At which biaxial strain in the (001) plane does the mean nearest-neighbour distance of Sr2TiNbO6 (P4/mmm) reach 2.1495 Å, within 0.0010 Å? This was determined by PBEsol calculations in the unnamed plane-wave code. The available settings are limited to 0, +1.5, +3 and +4.5 %.

At 0 %, the initial calculation yields 2.1206 Å.

So far the value is too low. It is known that stretching a crystal usually moves its atoms apart. The search therefore continues with +1.5 %, and the result is 2.1305 Å.

A linear estimate from the last two results places the target near +4.4 %, so the next run is made at +4.5 %, yielding 2.1500 Å.

The result is within the tolerance, so no further runs are needed. The search required three runs in total.